### Finding a crystal with a given band gap among crystals of space group P3_121

The task: among 8 crystals of space group P3_121, find one with a band gap of 5.6 eV, give or take 0.2 eV. Each candidate is calculated separately with PBE, using SIESTA.

Here is the mean nearest-neighbour distance of each candidate, taken from earlier calculations.

```
candidate  mean nearest-neighbour distance (Å)
TiO2                                    1.8225
HgS                                     2.7054
HgSe                                    2.8182
Al2O3                                   1.7515
B2O3                                    1.3800
Ga2O3                                   1.8408
Te                                      2.9473
SiO2                                    1.6388
```

This trend holds for crystals of space group P3_121 in earlier results: a larger mean nearest-neighbour distance mostly comes with a smaller band gap. It helps us decide which candidate to try.

We start with HgSe, which gives 0.0 eV.

Being below the target, the result points to a smaller mean nearest-neighbour distance. For B2O3 (mean nearest-neighbour distance 1.3800 Å), the calculation gave 6.3 eV.

The last two results define a straight line that meets the target at a mean nearest-neighbour distance of around 1.5398 Å. The nearest remaining crystal is SiO2 (1.6388 Å), which gives 5.7 eV.

That meets the target: SiO2 gives 5.7 eV, close enough to 5.6 eV. The search took three runs.